Finding the pressure that gives YScInN3 (C2/m) a target lattice parameter c

The aim of this search is to find the pressure at which the lattice parameter c of YScInN3 (C2/m) reaches 6.5557 Å, within 0.0080 Å. Each run is a PBEsol calculation in Quantum ESPRESSO. Only the settings 0, 4, 8, 12 and 16 GPa can be computed.

A first run is made at 0 GPa. It gives 6.6407 Å.

The current result is too high. Since pressure usually shortens the lattice parameters, the next setting is chosen on the side that corrects this, which is 4 GPa. It gives 6.5966 Å.

The last two results define a straight line that reaches the target at about 7.7 GPa. Since the closest setting available is 8 GPa, the next run uses it and gives 6.5559 Å.

This result is within the tolerance, so the search ends here.